## The biaxial strain in the (001) plane that brings WMo3 (P4/mmm) to the wanted volume per atom

I search for the biaxial strain in the (001) plane that gives WMo3 (P4/mmm) a volume per atom of 15.99 Å³, within 0.03 Å³. The runs use EAM in LAMMPS 22 Jul 2025. I can run the calculations at -0.75, 0, +0.75 and +1.5 % and at no other settings.

My first run is at 0 %. It gives 15.76 Å³. At this point the result is too low, and stretching a crystal usually gives it more volume. That points to +0.75 %, and the run there gives 15.90 Å³. A straight line through the last two results points to about +1.23 %. I run +1.5 %, the closest setting available, and it gives 16.05 Å³. Although 15.99 Å³ falls between the results for the neighbouring settings +0.75 % and +1.5 %, neither of them comes within the tolerance, so the search ends without a match. Of the two, +1.5 % comes closest with 16.05 Å³, and interpolating linearly between them puts the target near +1.20 %.